### On the thickness of a film with (111) faces required for a given band gap of Rb2PdCl6 (Fm-3m)

To find the thickness of a film with (111) faces at which Rb2PdCl6 (Fm-3m) has a band gap of 1.56 eV (within 0.02 eV), I ran a series of PBEsol calculations in GPAW 26.7.0. Runs are possible at 5.7, 11.4, 17.1 and 22.7 Å and at no other settings.

At 11.4 Å, the calculation gives 1.36 eV. Because the result is too low and the trend is not yet known, I ran a second calculation at 22.7 Å. The result was 1.24 eV.

This took the value further from the target. A run on the other side, at 5.7 Å, gave 1.56 eV. At 5.7 Å, the result of 1.56 eV meets the target of 1.56 eV. This took three runs.